Calculations with r2SCAN-L in VASP 6.6.1 are used to determine the share of Pt replaced by Cu at which the density of Cd2Pt (antifluorite) equals 9.16 g/cm³, within a tolerance of 0.10 g/cm³. Only the settings 0, 25, 50, 75 and 100 % can be used in the calculations.

A first calculation is made at 75 %. The result is 8.45 g/cm³. This lies below the target. A second run at 100 % is needed to establish the direction, and it gives 7.75 g/cm³. The last two runs suggest, by a linear estimate, a setting of about 50 %. The closest one available is 50 %, and it yields 9.12 g/cm³. This result lies within the tolerance of the target, and the search ends here.